Picking a crystal by its substitution energy among copper-doped crystals

Which of these 14 copper-doped crystals has a substitution energy of 1.63 eV, within 0.09 eV? We'll check them one by one, using PET-OMat-S in UPET 0.3.1.

Here is what earlier calculations give for the distance to the site's neighbours of each candidate.

```
candidate   crystal structure                      defect  mean distance to neighbours (Å)
MgGeAs2                 I-42d  Cu-doped, cell of 40 atoms                           2.3741
AlPt                    P2_13  Cu-doped, cell of 32 atoms                           2.6471
CdSe                rock salt  Cu-doped, cell of 32 atoms                           2.7239
Mg3Zn5O8                   Pm  Cu-doped, cell of 32 atoms                           2.0160
CoNiSi4                  R-3m  Cu-doped, cell of 24 atoms                           2.3986
ScTi3Fe8                  R3m  Cu-doped, cell of 36 atoms                           2.4605
LiAg                     R-3m  Cu-doped, cell of 32 atoms                           2.8001
Fe2CoNi3B6               Amm2  Cu-doped, cell of 24 atoms                           2.1902
LiAg2                   P-3m1  Cu-doped, cell of 27 atoms                           2.7920
MgPd5P                 P4/mmm  Cu-doped, cell of 28 atoms                           2.7934
RuReB4                  P-6m2  Cu-doped, cell of 24 atoms                           2.2272
Zn3CdO4                  P3m1  Cu-doped, cell of 32 atoms                           2.0287
Pd                        fcc  Cu-doped, cell of 27 atoms                           2.7532
Zn2CdS3                  P3m1  Cu-doped, cell of 36 atoms                           2.3508
```

We look at earlier results for copper-doped crystals. Those with a larger distance to the site's neighbours mostly show a lower substitution energy. So we choose with that in mind.

Start with Cu-doped CdSe. It comes out at 1.19 eV. Below target. Next is Cu-doped AlPt, whose distance to the site's neighbours is smaller, at 2.6471 Å. We get 1.38 eV. Put a straight line through the last two results. It puts the target at a distance to the site's neighbours of about 2.5460 Å. Of those left, Cu-doped ScTi3Fe8 comes closest, at 2.4605 Å. It gives 0.55 eV. The result for Cu-doped ScTi3Fe8 moved away from the target. That goes against the rule of thumb. So the distance to the site's neighbours isn't all that counts. We keep going. Since the result is below the target, Cu-doped RuReB4 is chosen next for its smaller distance to the site's neighbours of 2.2272 Å. Its result is 2.48 eV. The straight line through the last two results hits the target near 2.3299 Å in distance to the site's neighbours. Of the crystals left, Cu-doped Zn2CdS3 is nearest, with 2.3508 Å. It comes out at 1.57 eV. That is close enough to 1.63 eV. We are done after five runs.